To find which of 14 crystals that contain oxygen reached a band gap of 6.926 eV, within 0.200 eV, candidates were calculated singly with PBEsol+D3(BJ) in GPAW 26.7.0. The volume per atom of the candidates had been calculated before, and the values appear in the table below.

| candidate | volume per atom (Å³) |
|---|---|
| AlGaIn2O6 (R3) | 10.769 |
| ZnO (rock salt) | 9.506 |
| Lu2O3 (R3m) | 13.816 |
| MgO (rock salt) | 9.129 |
| LaLuO3 (cubic perovskite) | 14.530 |
| AlInO3 (R3c) | 10.073 |
| CaCdO2 (P4/mmm) | 12.859 |
| Mg3Zn3Se4O2 (R32) | 18.752 |
| Cu2O (Pn-3m) | 12.452 |
| SrCuO2 (P4/mmm) | 12.702 |
| CO2 (Fd-3m) | 10.454 |
| TeO2 (rutile) | 14.044 |
| Al2GaInO6 (R3) | 9.654 |
| BeO (P4_2/mnm) | 7.165 |

Previous calculations on crystals that contain oxygen had shown a tendency for the band gap to be smaller when the volume per atom was larger. That tendency guided which candidate came next. The search began with Mg3Zn3Se4O2, which gave 0.000 eV. The value was too low, pointing to a smaller volume per atom. The next candidate, MgO with 9.129 Å³, gave 4.885 eV. With the result too low, the next pick was BeO, whose volume per atom was smaller at 7.165 Å³. It gave 7.043 eV. This crystal met the target, and the search ended there.